Search for a specified effective electron mass in crystals of space group Pnma

Which of 9 crystals of space group Pnma has an effective electron mass of 0.42 mₑ, within 0.03 mₑ? We answer this by calculating the effective electron mass of one candidate after another with PBE in VASP 6.6.1.

The following table lists the band gap of the candidates, taken from earlier calculations.

```
candidate  band gap (eV)
Sc2PbSe4            1.19
AgSe                0.44
CaSO3               4.39
Mg2SnS4             2.10
Sr2ZnS3             2.43
HfSO5               4.19
AgTe                0.34
HfTeO5              1.41
CuBiS2              0.51
```

For crystals of space group Pnma, earlier results indicate that the effective electron mass is mostly larger where the band gap is larger. This trend guides the search.

Sc2PbSe4 is calculated first and gives an effective electron mass of 0.60 mₑ.

Being above the target, the result calls for a smaller band gap. The next candidate, AgSe at 0.44 eV, gives 0.44 mₑ.

It is the crystal that was looked for, and the search ends here.